Among 11 crystals of space group C2/m, one with a mean nearest-neighbour distance of 2.86 Å to within 0.03 Å is sought. Candidates are calculated one after another, using PBEsol in GPAW.

The table below gives the known mean atomic mass of every candidate.

```
candidate     mean atomic mass (u)
ZrTiC2                        40.8
Al2Ni                         37.6
Li2InBiS4                     58.2
Lu2Si2O7                      47.1
Ge6C5                         45.1
Ni2AsP                        55.8
Cu6Ag                         69.9
InAg                         111.3
Sb2As2Te3Se3                 101.3
HfNb4N5                       62.0
AlIn2Cu3O6                    45.3
```

Earlier results for crystals of space group C2/m show that those with a higher mean atomic mass mostly have a larger mean nearest-neighbour distance. This guides the choice of candidates.

The first calculation, for Sb2As2Te3Se3, gives 2.77 Å.

Since the value falls short of the target, the search moves to a higher mean atomic mass and takes InAg (111.3 u). Its result is 2.87 Å.

This lies within the tolerance, which identifies this crystal as the one sought.